At what share of Co replaced by Ir does the volume per atom of CoSn (P6/mmm) come to 19.6 Å³, give or take 0.2 Å³? This search answers the question with HSE06 calculations run in the unnamed plane-wave code. Runs are available at 0, 33.3, 66.7 and 100 % and at no other settings.

Starting at 0 %, we get a result of 16.3 Å³. With the starting setting at the edge of what is available and its result below the target, the search can only proceed in one direction. It moves to 66.7 %, where the calculation returns 18.6 Å³.

Fitting a straight line through the last two runs, we expect the target near 96 %. The closest setting available is 100 %, and there the result is 19.6 Å³. With this result inside the tolerance, we stop after three runs.